Here the biaxial strain in the (0001) plane is varied until the density of BaPt5 (P6/mmm) comes to 15.714 g/cm³, allowing 0.010 g/cm³ either way. Each run is a PBE calculation in GPAW. Only the following settings can be run: -1.5, -1, -0.5 and 0 %.

The first run, at -0.5 %, gives 15.622 g/cm³. The value so far is too low. Since stretching a crystal usually lowers its density, the next setting to try is -1 %, which gives 15.717 g/cm³. That is within tolerance of the target, so the search stops here.